## Finding the pressure that gives ZnS (R3m) a set minimum direct gap

Unnamed-code calculations with PBEsol guide the search. The target is a minimum direct gap of 2.45 eV for ZnS (R3m), within 0.02 eV. We vary the pressure. We restrict the search to the settings we can compute, which are 0, 3, 6 and 9 GPa.

We start at 0 GPa. The result is 2.11 eV. With the first run placed at the extreme end of the range and its result too low, the search could only move in one direction. 6 GPa was therefore tried next, giving 2.40 eV. The value moves toward the target but stops short. We push on to 9 GPa. This gives 2.52 eV. The search ends without a match. Results for 6 GPa and 9 GPa bracket the target of 2.45 eV, but both miss the tolerance. We report 6 GPa as the closest, at 2.40 eV. Linear interpolation puts the target near 7.3 GPa.